The question here is at which share of Na replaced by Li the density of Na (hcp) reaches 0.58 g/cm³, within 0.02 g/cm³. Calculations with PBEsol in VASP 6.6.1 are used to answer it. Within this work, runs are possible at 0, 33.3, 83.3 and 100 % and at no other settings.

Starting at 83.3 %, the calculation gives 0.70 g/cm³. One run does not reveal in which direction a lower value lies, so a second run is made at 33.3 %. The result is 0.95 g/cm³. The last step went the wrong way, so the next run is at 100 %, on the other side. It gives 0.57 g/cm³. Here the tolerance is met, and the search stops after three runs in total. By interpolation between the runs, the exact value of 0.58 g/cm³ corresponds to about 98.7 %.